To find a crystal with a minimum optical phonon frequency of 40.1 cm⁻¹, within 2.0 cm⁻¹, candidates from a set of 12 crystals of space group R3m are calculated one by one. The calculations use PET-OMat-S in UPET 0.3.1.

Previous calculations provide the bulk modulus of each candidate. They are summarised in the table below.

| candidate | bulk modulus (GPa) |
|---|---|
| Al2Ga3Sb2As3 | 54 |
| B5Sb3As2 | 106 |
| Ge2Sn3C9 | 112 |
| Mg2Zn5Te6S | 40 |
| Al4PN3 | 140 |
| YSc2Ga2N5 | 181 |
| CoNiSi2Ge2 | 137 |
| SrTiNi2As2 | 82 |
| Al2Ga3SbAs4 | 59 |
| MgCdCu2O4 | 112 |
| Al7As6P | 69 |
| GaIn3Sb2As2 | 43 |

Within crystals of space group R3m, previous results show a link between the two properties: a higher bulk modulus mostly means a higher minimum optical phonon frequency. The next candidate is chosen with this in mind. First, B5Sb3As2 is calculated. Its minimum optical phonon frequency is 69.1 cm⁻¹. That is above the target. The next candidate therefore has a lower bulk modulus: Al2Ga3SbAs4, at 59 GPa, which gives 39.5 cm⁻¹. It matches the target of 40.1 cm⁻¹, so the search ends here.